The task is to find the biaxial strain in the (100) plane that brings the mean nearest-neighbour distance of SiGe2C (P-4m2) to 2.123 Å within 0.002 Å. To this end, calculations were performed with PBEsol in GPAW 26.7.0. It should be noted that results can be obtained only at -2, -1, 0, +1 and +2 %.

The initial run was made at 0 % and produced 2.146 Å. It is established that stretching a crystal usually moves its atoms apart. Given that the value so far is too high, the next setting to examine is -2 %, and its result is 2.124 Å. The tolerance is met, and the search is accordingly closed.